Calculations with rev-vdW-DF2 in VASP are used to search 9 crystals of space group C2/m that contain iodine. The target is a formation energy of -0.5943 eV/atom, with a tolerance of 0.0200 eV/atom. One candidate is calculated at a time. Earlier calculations give the volume per atom for every candidate. The following table lists them.

| candidate | volume per atom (Å³) |
|---|---|
| FeNiI4 | 29.80 |
| CuI2 | 30.84 |
| BiI | 40.20 |
| SiSeI2 | 31.35 |
| CdSnI2Br2 | 35.41 |
| InCuI4 | 33.45 |
| CoNiI4 | 27.68 |
| NiPbI4 | 35.15 |
| LiFeI4 | 30.85 |

Earlier results suggest a rule that holds for crystals of space group C2/m that contain iodine. Where the volume per atom is larger, the formation energy is mostly lower. We follow this rule in choosing candidates. The first candidate is FeNiI4. Its formation energy comes out as -0.3786 eV/atom. The result lies above the target. We therefore turn to a crystal with a larger volume per atom: InCuI4, at 33.45 Å³. Its value is -0.6088 eV/atom. This is the crystal we were looking for.